For La2AuIrSi2 (Imm2), we look for the strain along [100] under uniaxial stress that brings the mean nearest-neighbour distance to 2.6343 Å, to within 0.0020 Å, using PET-OMAD-S calculations in UPET. The available settings are limited to -3, -1.5, 0, +1.5 and +3 %.

The first run, at -1.5 %, gives 2.6539 Å. That is above the target, and a single run does not show which way to move, so a second run is made at -3 %. It gives 2.6730 Å. The last two runs, joined by a straight line, suggest about 0.0 %. At 0 %, the nearest setting on offer, the result is 2.6432 Å. A linear estimate from the last two runs points to about +0.9 %. The closest setting we can use is +1.5 %, and it gives 2.6334 Å. This is close enough to 2.6343 Å, and the search ends.